Matching a wanted minimum direct gap among crystals of space group I4/mmm

Which of 11 crystals of space group I4/mmm has a minimum direct gap of 1.8 eV, within 0.2 eV? We calculate the minimum direct gap for one candidate at a time, with PBE+D3(BJ) in VASP 6.6.1. The crystal structures were relaxed beforehand with a different method, PBEsol. We already know the mean atomic mass of all candidates. Here it is.

| candidate | mean atomic mass (u) |
|---|---|
| Ba8As4H2O | 94.4 |
| Rb2CdCl4 | 60.7 |
| Li3SbO4 | 25.8 |
| Ba8P4H2O | 82.7 |
| Ba2PbO4 | 78.0 |
| Ag5BrCl4 | 76.1 |
| Bi2SO2 | 96.4 |
| Na5BrCl4 | 33.7 |
| Ba8Bi4H2O | 130.2 |
| Cu5BrCl4 | 53.9 |
| Li5BrCl4 | 25.6 |

Among crystals of space group I4/mmm, a higher mean atomic mass mostly goes with a smaller minimum direct gap, according to earlier results. The search uses this to pick the next candidate. The first candidate is Ba8P4H2O. Its minimum direct gap comes out at 0.6 eV. That falls short. Next is Rb2CdCl4, whose mean atomic mass is lower at 60.7 u. The calculation yields 3.8 eV. Draw a straight line through the last two points. It reaches the target at a mean atomic mass of roughly 74.5 u. Ag5BrCl4, at 76.1 u, is the closest match left. It gives 2.3 eV. Fitting a straight line to the last two results gives a mean atomic mass of about 81.2 u. So Ba2PbO4 is next, at 78.0 u. Its result is 1.8 eV. This crystal is the one that was sought, and the search stops.